Goal: an effective electron mass of 1.06 mₑ (within 0.02 mₑ) for LiIO4 (I4_1/a), reached by changing the number of layers. Calculations were done with PBE+D3(BJ) in VASP. Runs were only possible at 1, 2, 3 and 5 layers.

A first run was made at 3 layers and gave 0.81 mₑ. The value fell short of the target. To find the direction, we added a run at 1 layer and obtained 1.07 mₑ. With that, the target was met and the search was closed.